The question: which of 9 crystals of space group I-42m has a formation energy of -1.894 eV/atom, within 0.080 eV/atom? The formation energy is calculated with SevenNet-l3i5 in SevenNet, for one candidate at a time. The table shows the mean nearest-neighbour distance for every candidate, taken from earlier calculations.

| candidate | mean nearest-neighbour distance (Å) |
|---|---|
| KYNb2O6 | 2.156 |
| ZrHf3Se8 | 2.692 |
| LiLaSn2O6 | 2.150 |
| LaSc2BiO6 | 2.161 |
| Th4As3PTe4 | 3.074 |
| ZrHf3O8 | 2.062 |
| CsLuSn2O6 | 2.207 |
| SrCaTi2O6 | 2.084 |
| ZrHf3S8 | 2.558 |

For crystals of space group I-42m, earlier results link mean nearest-neighbour distance and formation energy. Where the mean nearest-neighbour distance is larger, the formation energy is mostly higher too. That steers the search.

1. Start with KYNb2O6. The calculated formation energy is -2.564 eV/atom.
2. This is below the target. Next comes ZrHf3S8, whose mean nearest-neighbour distance is larger: 2.558 Å. It gives -1.331 eV/atom.
3. The result is above the target. We move to CsLuSn2O6, with a smaller mean nearest-neighbour distance of 2.207 Å. Its result is -1.878 eV/atom.

This is the crystal we were looking for.